### Finding the biaxial strain in the (0001) plane that gives Si3Ge (P3m1) the wanted mean nearest-neighbour distance

The task here is to find the biaxial strain in the (0001) plane at which Si3Ge (P3m1) has a mean nearest-neighbour distance of 2.364 Å, allowing 0.004 Å either way. The calculations use PBE in VASP 6.6.1. I can only run the calculation at the following settings: -3, -1.5, 0, +1.5 and +3 %.

The first run, at 0 %, gives 2.385 Å. My result is too high at this point. Since stretching a crystal usually moves its atoms apart, the next setting should be −3 %. It gives 2.342 Å. The linear estimate from the last two runs puts the target at about −1.5 %. The nearest setting I can use is −1.5 %, and there I get 2.365 Å. This is within the tolerance, so the search ends here.

Here, in the order in which I made them, are all the runs discussed so far.

| strain (%) | mean nearest-neighbour distance (Å) |
|---|---|
| 0 | 2.385 |
| −3 | 2.342 |
| −1.5 | 2.365 |